Al2O3 (R-3c): setting the volume per atom by share of Al replaced by Ti

At which share of Al replaced by Ti does the volume per atom of Al2O3 (R-3c) reach 9.16 Å³, within 0.09 Å³? Calculations with MACE-MPA-0 in MACE answer this. Runs are possible only at 0, 25, 50, 75 and 100 %.

A first calculation at 50 % returns 9.62 Å³.

That is too high, and one run does not show which way to go, so a second run follows at 100 %. It gives 10.56 Å³.

By a linear estimate, the target lies at about 26 %. Running at the nearest setting, 25 %, yields 9.17 Å³.

The target of 9.16 Å³ is met within the tolerance, and the search is complete after three runs.

Each run named in the text is listed here, earliest first.

| share replaced (%) | volume per atom (Å³) |
|---|---|
| 50 | 9.62 |
| 100 | 10.56 |
| 25 | 9.17 |